The aim is to find, among 11 crystals of space group P6_3/mmc, a crystal whose minimum direct gap is 2.01 eV, to within 0.07 eV. Candidates are calculated one after the other using LDA in FLEUR. The crystal structures were relaxed with r2SCAN before these calculations. Below is the mean atomic mass of each candidate, known beforehand.

| candidate | mean atomic mass (u) |
|---|---|
| ScGaO3 | 32.5 |
| MgWN2 | 59.0 |
| LiNbO2 | 33.0 |
| LiYO2 | 32.0 |
| Li2S | 15.3 |
| YAlO3 | 32.8 |
| Li3N | 8.7 |
| MgMoN2 | 37.1 |
| ZnWN2 | 69.3 |
| AlAgO2 | 41.7 |
| AlAgSe2 | 73.2 |

The choice here is guided by earlier results for crystals of space group P6_3/mmc, where a higher mean atomic mass has mostly come with a smaller minimum direct gap. First up is LiYO2, with a result of 3.30 eV. Too high. Moving to a higher mean atomic mass, the next choice is MgWN2 (59.0 u), which yields 1.69 eV. That is below the target. Next comes AlAgO2, with a lower mean atomic mass of 41.7 u, and it gives 2.50 eV. Here the search comes to an end. Going by the rule that guided it and the results in hand, the crystal being sought would have a mean atomic mass between 41.7 u and 59.0 u. None of the candidates still untried falls there. For reference, the closest result was 1.69 eV, obtained for MgWN2.